Which of 14 sheets that contain chlorine has a work function of 5.702 eV, within 0.070 eV? We calculate the work function with rev-vdW-DF2 in VASP 6.6.1, one candidate at a time. The table lists the mean nearest-neighbour distance for each candidate. These values come from earlier calculations.

| candidate | form | mean nearest-neighbour distance (Å) |
|---|---|---|
| TiFeCl6 | single layer | 2.374 |
| NbBiCl | 3 layers | 2.708 |
| VCrCl6 | single layer | 2.348 |
| FeCl2 | parallel, Cl over Cl | 2.449 |
| FeNiCl4 | 2 layers | 2.407 |
| VCl3 | single layer | 2.369 |
| In2SbCl | 2 layers | 2.823 |
| FeCuCl4 | 2 layers | 2.393 |
| TiCl3 | 2 layers | 2.413 |
| YCl | 2 layers | 2.764 |
| TiClO | single layer | 2.128 |
| FeClO | 2 layers | 2.049 |
| CoSnCl6 | 2 layers | 2.419 |
| VClO | 2 layers | 2.083 |

Earlier results for sheets that contain chlorine show that a larger mean nearest-neighbour distance mostly goes with a smaller work function. This guides the choice.

The search begins with CoSnCl6, which gives 6.527 eV. Above the target. Next candidate: NbBiCl, with a larger mean nearest-neighbour distance of 2.708 Å. Result: 4.067 eV. A straight line through the last two results puts the target at a mean nearest-neighbour distance of about 2.516 Å. Of the remaining candidates, FeCl2 comes nearest (2.449 Å). It gives 5.687 eV. So the search ends with this crystal, close enough to 5.702 eV.